Question: at what biaxial strain in the (11-20) plane does the strain normal to the plane of TiTaSi2C4 (P3m1) reach 0.83 %, within 0.10 %? I answered this with PET-OMAD-S calculations in UPET. The setting can only take the values -1.6, -0.8, +0.8 and +1.6 %.

First run, at -1.6 %: 1.20 %. The last value is too high, and a crystal that is stretched in a plane usually gets thinner across it. The next setting is therefore +0.8 %, with a result of -0.52 %. From a linear estimate the target lies at about -1.08 %, so next is -0.8 %, the closest available. It gives 0.57 %. The target of 0.83 % falls between the results for -1.6 % and -0.8 %, which are adjacent settings, and both miss it by more than the tolerance. Best available: -0.8 %, giving 0.57 %. A straight line between the two reaches the target near -1.13 %.

All runs described above, in the order they were made:

```
strain (%)  normal strain (%)
-1.6                     1.20
0.8                     -0.52
-0.8                     0.57
```